The aim is the share of Te replaced by S at which Sc3BiTe4Se2 (single layer) has a formation energy of -1.16 eV/atom, to within 0.02 eV/atom. Calculations use PBE in VASP. The available settings are 0, 25, 50, 75 and 100 %. No other setting can be run.

Starting at 50 %, the result is -1.22 eV/atom. That lies below the target. To find the direction, a second run is made at 25 %, and it gives -1.16 eV/atom. This is within the tolerance. The search is complete after two runs.